Worked example: tuning the mean nearest-neighbour distance of ZrHfVS6 (P3m1) through the shear strain between [11-20] and [1-100]

Problem: at which shear strain between [11-20] and [1-100] does the mean nearest-neighbour distance of ZrHfVS6 (P3m1) reach 2.4858 Å, within 0.0020 Å? We answer this with rev-vdW-DF2 calculations in VASP. Calculations are available only at the following settings: 0, +2.25, +4.5 and +6.75 %.

At +6.75 %, the first result is 2.4476 Å. Here the first result is too low, and it came from an extreme setting. That leaves settings on one side only. Taking +4.5 % next, we obtain 2.4522 Å. Still short of the target, so we continue to +2.25 %, which gives 2.4864 Å. We have reached the target of 2.4858 Å within the tolerance, so we stop.